# Finding a crystal with a set band gap among crystals of space group P4/nmm

There are 8 candidates, all crystals of space group P4/nmm. The goal is a band gap of 0.71 eV, with a tolerance of 0.10 eV. Calculations use optB88-vdW in CP2K, one crystal at a time.

Earlier calculations give the volume per atom of each candidate:

```json
[
  {"candidate": "LaGa2Pd2", "volume per atom (Å³)": 20.17},
  {"candidate": "SrSiN2", "volume per atom (Å³)": 12.95},
  {"candidate": "TaVSi", "volume per atom (Å³)": 15.71},
  {"candidate": "SrGeCl4", "volume per atom (Å³)": 25.61},
  {"candidate": "BaGeCl4", "volume per atom (Å³)": 27.32},
  {"candidate": "HfTaSi", "volume per atom (Å³)": 17.90},
  {"candidate": "CaGeCl4", "volume per atom (Å³)": 24.47},
  {"candidate": "SnO", "volume per atom (Å³)": 19.60}
]
```

For crystals of space group P4/nmm, volume per atom and band gap tend to rise together. Earlier results show a larger volume per atom mostly paired with a larger band gap. This steers the choice.

The opening candidate, BaGeCl4, yields 3.01 eV.

The result is too high. Next is SnO, with a smaller volume per atom (19.60 Å³). It gives 0.69 eV.

This is the crystal sought. The search ends.